The task is to find the biaxial strain in the (001) plane at which TaNb2C3 (Immm) has a density of 9.71 g/cm³, within 0.03 g/cm³. The runs use PW91 in SIESTA 5.4.2. Only the following settings are available: -2, -1, 0, +1 and +2 %.

Run one is made at 0 % and gives 9.87 g/cm³. Known from physics: stretching a crystal usually lowers its density. With the current value too high, the search moves to +1 % and obtains 9.73 g/cm³. Here the result meets the target of 9.71 g/cm³ within the tolerance, and the search is finished.